One by one, 11 crystals that contain oxygen can be calculated with PBEsol+DMFT in w2dynamics. The question is which of them has a maximum lasting d-shell moment of 0.806 μB, within 0.100 μB. Before these calculations, the crystal structures were relaxed with r2SCAN. The calculations assume a paramagnet at 600 K.

From earlier calculations, the maximum instantaneous d-shell moment of each candidate is already known:

```
candidate,structure,max. instantaneous moment of a d shell (μB)
SrNi2O3,Cmmm,1.86
TiNiO3,R-3,1.89
CuPtO2,R-3m,0.95
Ca2Ti2O5,P4/mmm,1.32
Co4CuPt3O8,R-3m,1.05
Co3CuPd4O8,R-3m,1.82
Rh2WO6,P4_2/mnm,1.06
TiVO4,I4_1md,1.57
Ba2FeBiO6,Fm-3m,3.53
Cu4O3,I4_1/amd,0.94
Ca2Fe2BrClO4,Cm,4.74
```

The search is guided by earlier results for crystals that contain oxygen, in which a larger maximum instantaneous d-shell moment usually came with a larger maximum lasting d-shell moment.

First up is Rh2WO6, which gives 0.000 μB. The value is below the target, so the next choice is Co3CuPd4O8, with a larger maximum instantaneous d-shell moment of 1.82 μB, and it gives 1.756 μB. A linear estimate from the last two results points to a maximum instantaneous d-shell moment near 1.41 μB. The closest remaining candidate is Ca2Ti2O5, with 1.32 μB, and its result is 0.150 μB. If the last two results are joined by a straight line, the target falls at a maximum instantaneous d-shell moment of roughly 1.52 μB. Of the remaining crystals, TiVO4 (1.57 μB) is nearest, and it yields 0.775 μB. The value lies within the tolerance, which makes this crystal the answer to the search.